The task is to locate the biaxial strain in the (110) plane for which the density of FePd3 (Cu3Au type) equals 10.917 g/cm³, with a tolerance of 0.020 g/cm³. All runs use PBEsol in VASP. Because the runs were restricted to 0, +0.8, +1.6 and +2.4 %, intermediate settings are not considered here.

For the first run, at 0 %, the value obtained is 11.128 g/cm³. It is known that stretching a crystal usually lowers its density. With the current value too high, the search therefore continues at +1.6 %, where the result is 10.913 g/cm³.

That value is acceptable, and the search is complete. Between the runs, interpolation gives about +1.570 % as the setting for exactly 10.917 g/cm³.